**The biaxial strain in the (001) plane needed for a given mean nearest-neighbour distance of Ta2O5 (Cmmm)**

Calculations with PET-OMAD-S in UPET 0.3.1 are used to find at which biaxial strain in the (001) plane the mean nearest-neighbour distance of Ta2O5 (Cmmm) equals 1.953 Å, within 0.002 Å. Calculations are available only at -1.6, -0.8, 0, +0.8 and +1.6 %.

The search begins at 0 %, which gives 1.935 Å.

The value found up to this point is too low. Stretching a crystal usually moves its atoms apart, so the search moves to +0.8 %, where the result is 1.946 Å.

The last two runs, joined by a straight line, point to about +1.31 %. The nearest setting on offer is +1.6 %. It gives 1.954 Å.

This meets the target of 1.953 Å within the tolerance, which ends the search.